Calculations with LDA in VASP are used to find, among 10 films that contain arsenic, one whose ionisation energy is 5.72 eV within 0.06 eV. Candidates are taken one at a time. For each candidate, the mean nearest-neighbour distance is already known from previous calculations and is tabulated below.

```
candidate	crystal structure	film	mean nearest-neighbour distance (Å)
In3As2N(11-20)	P3m1	6.0 Å	2.35
Ga3SbAsP(100)	Imm2	10.1 Å	2.41
AlGaInAs3(11-20)	–	8 Å, As at the surface	2.45
CeRhAs(010)	Pnma	4.3 Å	2.44
Si6AsN5O3(110)	–	14 Å, As at the surface	1.70
Al5AsP4(11-20)	R3m	5.8 Å	2.34
AlIn2Sb2As(010)	Imm2	13.2 Å	2.60
Al2InAs3(100)	I-4m2	6.1 Å	2.48
Al2AsP(11-20)	P3m1	3.9 Å	2.31
SrAgAs(11-20)	P6_3/mmc	4.4 Å	2.70
```

For films that contain arsenic, previous results indicate that the mean nearest-neighbour distance and the ionisation energy tend to move in opposite directions, a larger mean nearest-neighbour distance mostly accompanying a lower ionisation energy. The next candidate is chosen with this in mind. The first calculation, for SrAgAs(11-20), yields 4.04 eV. That falls short, so the next candidate is Al2AsP(11-20), with a smaller mean nearest-neighbour distance of 2.31 Å. The calculation gives 6.02 eV. A linear estimate based on the last two results puts the required mean nearest-neighbour distance at about 2.37 Å. The nearest candidate left is In3As2N(11-20), with 2.35 Å, and the calculation gives 5.08 eV. The value is too low. A crystal with a smaller mean nearest-neighbour distance is taken next, Al5AsP4(11-20) (2.34 Å), and gives 5.67 eV. The crystal sought has therefore been found, after four runs.